## Searching crystals of space group C2/c for a target transverse speed of sound

The question is which of 12 crystals of space group C2/c has a transverse speed of sound of 4.510 km/s within 0.100 km/s. To answer it, we calculate the transverse speed of sound with PET-OMAD-S in UPET 0.3.1, taking the candidates one by one.

We already know the mean atomic mass of all the candidates, and it is given in the following table.

| candidate | mean atomic mass (u) |
|---|---|
| LaTaO4 | 64.0 |
| Si5Sn3 | 62.1 |
| TaNbC2 | 74.5 |
| LuTaO4 | 70.0 |
| Sr2Ca | 71.8 |
| YTaO4 | 55.6 |
| SrCa2 | 55.9 |
| Li3HF2 | 10.0 |
| Sc3Ga2InN6 | 39.4 |
| ScAlInN3 | 38.1 |
| ScSbS2 | 57.7 |
| ScTaO4 | 48.3 |

Our choice is guided by earlier results for crystals of space group C2/c, in which a higher mean atomic mass mostly went along with a lower transverse speed of sound.

The search opens with ScSbS2, whose calculated transverse speed of sound is 1.867 km/s. Since the value is too low, the search turns to a lower mean atomic mass, choosing Li3HF2 (10.0 u). It gives 5.136 km/s. This is too high, so a crystal with a higher mean atomic mass is chosen next: Sc3Ga2InN6, with a mean atomic mass of 39.4 u. It gives 4.307 km/s. By a linear estimate from the last two results, the target should lie at a mean atomic mass of about 32.2 u. The candidate left that comes nearest is ScAlInN3, with 38.1 u, and its result is 4.540 km/s. This crystal thus meets the target of 4.510 km/s within the tolerance, and the search is complete after four runs.